Which value of the pressure gives Si4Sn3C (Pm) the required volume per atom

In this exercise we ask at which pressure the volume per atom of Si4Sn3C (Pm) reaches 21.64 Å³, within 0.03 Å³. We answer it with r2SCAN+rVV10 calculations in VASP. Only the settings 0, 0.5, 1 and 2 GPa are open to us, so we work with these.

We start at 0 GPa. The result is 21.83 Å³. With the result too high, we use a piece of physics: pressure lowers the volume per atom. That puts the next setting at 0.5 GPa, and the calculation gives 21.70 Å³.

That step helped but fell short. Going on to 2 GPa gives 21.34 Å³. Now the target is bracketed by 0.5 GPa and 2 GPa. We pick 1 GPa, between the two, and get 21.57 Å³. No setting meets the target. The neighbouring settings 0.5 GPa and 1 GPa give results on either side of 21.64 Å³, yet both miss the tolerance. Of the two, 0.5 GPa comes closest with 21.70 Å³. Drawing a straight line between them, we would expect the target at about 0.73 GPa.

Here is the complete list of runs, in the order in which they were done.

```
pressure (GPa)  volume per atom (Å³)
0                              21.83
0.5                            21.70
2                              21.34
1                              21.57
```